Calculations with r2SCAN+SOC in VASP are used to determine the biaxial strain in the (001) plane at which the maximum atomic orbital moment of FeNiPt2 (P4/mmm) comes to 0.075 μB, within a tolerance of 0.001 μB. It should be kept in mind that the geometries come from a prior relaxation with r2SCAN. The settings available for the runs are limited to -1.5, -0.75, 0, +0.75 and +1.5 %.

A first calculation at 0 % returns 0.070 μB.

Because the value falls short of the target and one point alone does not reveal the trend, we add a run at +0.75 %, which yields 0.073 μB.

A linear estimate from the last two runs places the target at roughly +1.25 %, so the next run is at the nearest available setting, +1.5 %. It gives 0.076 μB.

This meets the target of 0.075 μB within the tolerance, and so the search is finished.